**A search for a set formation energy across crystals that contain aluminium**

Goal: pick, from 11 crystals that contain aluminium, a crystal with a formation energy of -2.1307 eV/atom within 0.0700 eV/atom. The formation energy comes from r2SCAN runs in GPAW 26.7.0, one candidate at a time.

Earlier calculations supply the mean nearest-neighbour distance for every candidate. The table collects these values.

```json
[
  {"candidate": "Al3AsP2", "structure": "Imm2", "mean nearest-neighbour distance (Å)": 2.39},
  {"candidate": "Al2Sn2O7", "structure": "C2/m", "mean nearest-neighbour distance (Å)": 1.81},
  {"candidate": "Al4CuRu", "structure": "C2/m", "mean nearest-neighbour distance (Å)": 2.59},
  {"candidate": "Al2Rh", "structure": "P4/mmm", "mean nearest-neighbour distance (Å)": 2.54},
  {"candidate": "ScAl2InAs4", "structure": "I4/mmm", "mean nearest-neighbour distance (Å)": 2.73},
  {"candidate": "Al2PN", "structure": "Pmc2_1", "mean nearest-neighbour distance (Å)": 2.03},
  {"candidate": "LaLuAl2O6", "structure": "P-3m1", "mean nearest-neighbour distance (Å)": 1.94},
  {"candidate": "ScAl2GaN4", "structure": "P-42m", "mean nearest-neighbour distance (Å)": 1.94},
  {"candidate": "Al2SbAs", "structure": "R3m", "mean nearest-neighbour distance (Å)": 2.52},
  {"candidate": "AlGaInBiSb4", "structure": "I-4", "mean nearest-neighbour distance (Å)": 2.75},
  {"candidate": "GaAl3N4", "structure": "Pm-3m", "mean nearest-neighbour distance (Å)": 2.05}
]
```

The choice draws on earlier results for crystals that contain aluminium: where the mean nearest-neighbour distance is larger, the formation energy is mostly higher as well.

We start with Al3AsP2, which gives -0.7118 eV/atom. Too high. The next choice is Al2Sn2O7, with a smaller mean nearest-neighbour distance of 1.81 Å, and it returns -2.1788 eV/atom. This crystal satisfies the target of -2.1307 eV/atom within the tolerance, and the search closes after two runs.